### Finding the strain along [0001] under uniaxial stress that gives NaCoO2 (R-3m) a chosen mean nearest-neighbour distance

Which strain along [0001] under uniaxial stress gives NaCoO2 (R-3m) a mean nearest-neighbour distance of 2.0139 Å? A result within 0.0006 Å counts as a hit. Runs are made with PBEsol in VASP 6.6.1. The calculations can be done only at -4.5, -3, -1.5 and 0 %.

A first run at -1.5 % gives 2.0179 Å. The last result was too high. The next step follows from the fact that stretching a crystal usually moves its atoms apart. We therefore try -3 %. The run gives 2.0137 Å. This value is close enough to the target. No further runs are needed. The runs can be interpolated. Exactly 2.0139 Å then corresponds to about -2.93 %.